The aim is to identify, among 13 films with (11-20) faces, a crystal whose electron affinity is 1.70 eV within 0.07 eV. Candidates are calculated sequentially with LDA, using Quantum ESPRESSO.

The band gap of each candidate is known from earlier calculations and is listed below.

```
candidate,crystal structure,film,band gap (eV)
Zn5TeSe4(11-20),R3m,4.0 Å,2.339
ScAlCu2O4(11-20),P-3m1,4.5 Å,1.427
LaYO3(11-20),P-3m1,5.6 Å,2.370
CsICl2(11-20),R-3m,15.0 Å,2.004
AlGaInAs3(11-20),P3m1,6.1 Å,0.254
InBP2(11-20),R3m,7.2 Å,0.513
Cd5Te4S(11-20),R3m,6.7 Å,1.409
NaSnP(11-20),P6_3mc,3.8 Å,0.667
Al2In3AsP4(11-20),R3m,4.0 Å,1.799
Zn5Se2S3(11-20),R3m,5.7 Å,2.331
AlB3As2P2(11-20),R3m,3.4 Å,1.340
LiAsO3(11-20),R-3,9.6 Å,2.878
In3AsP2(11-20),P3m1,6.3 Å,0.397
```

Within films with (11-20) faces, earlier results associate a larger band gap mostly with a smaller electron affinity, which guides the choice. The search begins with Cd5Te4S(11-20), which gives 4.09 eV. Since the value exceeds the target, the search moves to a larger band gap and takes LaYO3(11-20) (2.370 eV). Its result is 1.72 eV. The result agrees with the target of 1.70 eV within the tolerance, and this crystal is therefore the one that was sought.